**Choice of number of layers for a target band gap in WSeS (Pm)**

At what number of layers does WSeS (Pm) have a band gap of 1.3 eV, to within 0.1 eV? I find out with calculations in GPAW, using PBE. The structures used here had been relaxed beforehand with PBE+D3(BJ), not with the method of the calculations themselves. Only the settings 1, 2, 3 and 4 layers are open to calculation.

At 4 layers the result is 0.6 eV.

The first run used a setting at one end of the available range, and its result was too low. Only the settings on one side of it are left, so I run 2 layers next. It gives 1.3 eV.

This result lies close enough to 1.3 eV, and the search ends after two runs.